The aim is to find, among 11 crystals of two elements, one with a minimum direct gap of 1.3 eV to within 0.1 eV. Candidates are calculated one after another using GLLB-SC in GPAW 26.7.0. The geometries come from an earlier relaxation with HSE06. Known values of the mean atomic mass for all candidates appear in the table below.

| candidate | structure | mean atomic mass (u) |
|---|---|---|
| Mg2Si | antifluorite | 25.6 |
| HgTe | P3_221 | 164.1 |
| ZnTe | P6_3mc | 96.5 |
| SrSe | CsCl type | 83.3 |
| CdTe | zinc blende | 120.0 |
| WO3 | P6/mmm | 58.0 |
| TiO2 | Fd-3m | 26.6 |
| GeTe | R3m | 100.1 |
| SnSe2 | I-42d | 92.2 |
| ZnTe | wurtzite | 96.5 |
| CdSe | zinc blende | 95.7 |

Among crystals of two elements, a higher mean atomic mass has mostly gone with a smaller minimum direct gap in earlier results. The choice of candidate follows this. As a starting point, SnSe2 is calculated, giving a minimum direct gap of 2.7 eV. Too high a result leads to CdTe, a candidate with a higher mean atomic mass (120.0 u). The calculation gives 1.3 eV. That crystal meets the target of 1.3 eV, and the search stops here.